This search covers 9 crystals that contain gallium. The target is a maximum zone-centre phonon frequency without LO shift of 213 cm⁻¹, within 20 cm⁻¹, calculated with MACE-MPA-0+D3(BJ) in MACE for one candidate at a time. The volume per atom of every candidate is known from previous calculations and is tabulated as follows.

```
candidate,structure,volume per atom (Å³)
GaIn3Se4,P3m1,28.9
Ga3In5Se8,P3m1,28.1
Y2GaInN4,R3m,12.8
Y2AlGaIn2N6,Pm,11.9
Ga3In3TeSe5,Cm,28.0
Ca2TaGaN4,P4mm,13.8
GaCuBr4,P2/m,25.3
GaInCu2O4,P2/m,12.6
Ga5AsP4,R3m,20.7
```

Earlier results for crystals that contain gallium show that those with a larger volume per atom mostly have a lower maximum zone-centre phonon frequency without LO shift. This guides the choice of candidates.

The calculation for Y2AlGaIn2N6, the first candidate, gives a maximum zone-centre phonon frequency without LO shift of 559 cm⁻¹. As the value is above the target, GaCuBr4 is tried next, having a larger volume per atom (25.3 Å³). It yields 218 cm⁻¹. This crystal fulfils the requirement. No further candidates are examined.